The aim of this part of the work was to locate the biaxial strain in the (001) plane for which the density of Sr2TiRuO6 (I4/m) equals 5.54 g/cm³ within a tolerance of 0.01 g/cm³. The calculations were carried out with SevenNet-0 in SevenNet. Since runs are possible only at 0, +0.8, +1.6 and +2.4 %, the answer is restricted to these values.

We began at 0 %, where the calculation yields 5.64 g/cm³. It is known that stretching a crystal usually lowers its density. As the current result was too high, this pointed to +0.8 % as the next setting, and the run there gave 5.59 g/cm³. From a linear estimate through the previous two runs, the target should lie at about +1.60 %. The closest setting that can be used is +1.6 %, and it gives 5.54 g/cm³. The result is thus within the tolerance, and the search concluded after three runs in total.